From a set of 12 crystals that contain silicon, a crystal with a minimum direct gap of 4.652 eV, within 0.200 eV, is to be found by successive rSCAN calculations with VASP. The crystal structures had been relaxed beforehand with PBEsol.

The following table gives the mean atomic mass of each candidate, which is known in advance.

```json
[
  {"candidate": "TiSiO4", "structure": "P2_1", "mean atomic mass (u)": 23.3},
  {"candidate": "SiGeSn2O8", "structure": "Pmmm", "mean atomic mass (u)": 38.8},
  {"candidate": "SiO2", "structure": "P6_222", "mean atomic mass (u)": 20.0},
  {"candidate": "SiSn3O8", "structure": "Immm", "mean atomic mass (u)": 42.7},
  {"candidate": "TiSiO4", "structure": "I-4", "mean atomic mass (u)": 23.3},
  {"candidate": "In2SiGeO7", "structure": "Cm", "mean atomic mass (u)": 40.2},
  {"candidate": "Si3Ge", "structure": "Fmm2", "mean atomic mass (u)": 39.2},
  {"candidate": "SnSiO4", "structure": "C2", "mean atomic mass (u)": 35.1},
  {"candidate": "Si9Ge5", "structure": "R3m", "mean atomic mass (u)": 44.0},
  {"candidate": "Si7Ge", "structure": "Cm", "mean atomic mass (u)": 33.7},
  {"candidate": "SiGeO4", "structure": "F-43m", "mean atomic mass (u)": 27.5},
  {"candidate": "SiSn", "structure": "P6_3/mmc", "mean atomic mass (u)": 73.4}
]
```

For crystals that contain silicon, it is known from earlier results that the minimum direct gap is mostly smaller where the mean atomic mass is higher. This relation is applied when candidates are chosen.

SiSn3O8 is calculated first and gives 2.078 eV. The result lies below the target, and the next candidate is therefore TiSiO4 (P2_1), whose mean atomic mass is lower at 23.3 u. A value of 4.546 eV is obtained. With this value, the target of 4.652 eV is reached, and this crystal was taken as the answer after two runs.